Using SIESTA 5.4.2 with LDA, we determine the strain along [010] under uniaxial stress at which the minimum direct gap of SiC (Imm2) comes to 1.48 eV, allowing a tolerance of 0.01 eV. Runs are limited to -1.5, -0.75, 0, +0.75 and +1.5 %, and no intermediate settings are available.

We begin at 0 %, which gives 1.57 eV.

Because this is above the target and one run cannot show the trend, a second run at −1.5 % is needed. It yields 1.65 eV.

A straight line through the last two runs reaches the target at about +1.69 %. The nearest available setting is +1.5 %, which gives 1.48 eV.

The target value is thus reached within the tolerance, and the search ends at this point.